At which strain along [010] under uniaxial stress does the minimum direct gap of Al2Ga2SbAs3 (Amm2) come to 0.40 eV, within 0.01 eV? I tried to answer this with BLYP+D3(BJ) calculations in SIESTA. Only the following settings could be computed: -0.75, 0, +0.75 and +1.5 %.

At 0 %, the result is 0.43 eV. The result is too high, and I do not yet know which way to turn. At +0.75 %, I get 0.40 eV. This is within the tolerance, so the search is over.